Exercise: the biaxial strain in the (0001) plane that gives MnS (R-3m) a chosen mean nearest-neighbour distance

Exercise: at which biaxial strain in the (0001) plane does the mean nearest-neighbour distance of MnS (R-3m) reach 2.5238 Å, within 0.0030 Å? Calculations with PET-OMat-S in UPET 0.3.1 answer this. Runs are possible only at 0, +1.2, +2.4 and +3.6 %.

The first run, at +3.6 %, gives 2.5463 Å.

With the value too high and given that stretching a crystal usually moves its atoms apart, the search moves to +2.4 %. Result: 2.5248 Å.

Close enough to 2.5238 Å, within the tolerance. Done.